Which of 13 crystals that contain lutetium has a band gap of 2.36 eV, within 0.20 eV? To answer this, the band gap was calculated one candidate at a time using PBEsol in VASP 6.6.1.

For each of the candidates, the volume per atom had already been calculated previously, and the values are listed below.

| candidate | structure | volume per atom (Å³) |
|---|---|---|
| LuSeF | R-3m | 19.60 |
| Lu6ZnGeC2 | P4/mmm | 20.14 |
| LuPO4 | P2_1/c | 10.91 |
| Li2Lu | cubic Laves | 21.70 |
| LuYNi2Sb2 | P-4m2 | 20.14 |
| LuSe | wurtzite | 28.06 |
| LuYV2O8 | I-4 | 11.43 |
| LaLuB8 | Pmc2_1 | 10.28 |
| LuAl2GaO6 | R3 | 9.88 |
| LuPd4P2 | P4_2/mnm | 15.40 |
| Lu2Ti2O7 | Fd-3m | 11.09 |
| LuHfNO2 | Pmma | 13.22 |
| LuTaO4 | Imm2 | 12.82 |

Since earlier results for crystals that contain lutetium show that a larger volume per atom generally comes with a smaller band gap, this was used as a guide in the search. The first calculation was done for LuSeF, and the result is 1.49 eV. This is too low, so the next candidate should have a smaller volume per atom: LuHfNO2, with a volume per atom of 13.22 Å³, which gives 1.01 eV. The value for LuHfNO2 moved away from the target instead of toward it, so the volume per atom is not the whole story, and further candidates were tried. Because the last result is too low, LuAl2GaO6 was taken next, as its volume per atom of 9.88 Å³ is smaller, and the calculation gives 3.89 eV. The last two results give a straight line that reaches the target at a volume per atom of roughly 11.65 Å³, and LuYV2O8, whose volume per atom of 11.43 Å³ is nearest among those left, gives 2.61 eV. The result is too high, which points to a larger volume per atom. The next candidate is therefore LuTaO4, with a volume per atom of 12.82 Å³, and it gives 2.27 eV. That is within the tolerance, which identifies this crystal as the one being searched for.